## Setting the volume per atom of PbSe (rock salt) by adjusting the biaxial strain in the (111) plane

Question: for which biaxial strain in the (111) plane is the volume per atom of PbSe (rock salt) equal to 28.68 Å³, within 0.03 Å³? I settle it with calculations at the PBEsol level in VASP 6.6.1. Runs are only possible at -1, -0.5, 0, +0.5 and +1 %.

My first calculation is at 0 %, and the result is 28.41 Å³. The result is too low. I know that stretching a crystal usually gives it more volume, so the next setting is +0.5 %. It gives 28.54 Å³. The straight line through the last two runs crosses the target at about +1.04 %. I therefore calculate at +1 %, the nearest setting, which yields 28.67 Å³. That is close enough to the target of 28.68 Å³, and I stop.

All runs from the steps above are listed below in the order I made them.

```
strain (%),volume per atom (Å³)
0,28.41
0.5,28.54
1,28.67
```